# Picking a crystal by its band gap among crystals that contain calcium

So we have 16 crystals that contain calcium to pick from. Target band gap: 0.81 eV, tolerance 0.10 eV. Calculations are r2SCAN in GPAW, one crystal at a time. Before these runs, the structures had already been relaxed, using PBEsol.

For each candidate we already know the mean atomic mass. Here it is:

| candidate | structure | mean atomic mass (u) |
|---|---|---|
| CsCaHfNbO6 | F-43m | 54 |
| CaTiSb2S6 | R3 | 52 |
| Ca2ZnN2 | I4/mmm | 35 |
| CaGe2 | I4/mmm | 62 |
| CaIn2 | P6_3/mmc | 90 |
| KCaZrTaO6 | F-43m | 45 |
| CaAuPdSi2 | I-4m2 | 80 |
| Na3CaYS4 | P-43m | 36 |
| CaC2 | I4/mmm | 21 |
| CaCuSnO4 | I4mm | 41 |
| CaAg | CsCl type | 74 |
| CaNiGeH | P4/nmm | 43 |
| CaSiSnO5 | C2/c | 33 |
| CaTiO2F2 | R3m | 26 |
| Ca3ZnO4 | Pm-3m | 31 |
| CaSe | rock salt | 60 |

In crystals that contain calcium, earlier results link the two the other way round. A higher mean atomic mass mostly means a smaller band gap. We let that steer the choice. Let's begin with KCaZrTaO6. We get 3.28 eV. That's above the target. We go for a higher mean atomic mass: CaAuPdSi2, with 80 u. Result: 0.00 eV. From the last two points, a straight line gives a mean atomic mass of roughly 71 u. CaAg is closest among the rest, at 74 u. We get 0.00 eV. Too low. So next we want a lower mean atomic mass. That's CaGe2, at 62 u. It gives 0.00 eV. Below target. Next is CaTiSb2S6, whose mean atomic mass is lower, at 52 u. We get 0.77 eV. This crystal fits. The search ends here.